Choosing the biaxial strain in its plane for a desired mean nearest-neighbour distance in MoSe2 (single layer)

The aim of this search is to find the biaxial strain in its plane at which the mean nearest-neighbour distance of MoSe2 (single layer) reaches 2.516 Å, within 0.001 Å. The question is answered with Stillinger-Weber calculations in LAMMPS. It should be kept in mind that the runs are restricted to the settings -1, -0.5, 0, +0.5 and +1 %.

The first calculation, at 0 %, gives 2.529 Å. Stretching a crystal usually moves its atoms apart, as is known from physics. With the current value too high, this fixes the side on which the next setting lies, and -0.5 % was therefore run. Its result was 2.522 Å. By a linear estimate from the two most recent runs, the target lies at about -0.93 %. The calculation at the nearest available setting, -1 %, gives 2.516 Å. The value now agrees with the target of 2.516 Å within the tolerance, and the search is complete after three runs.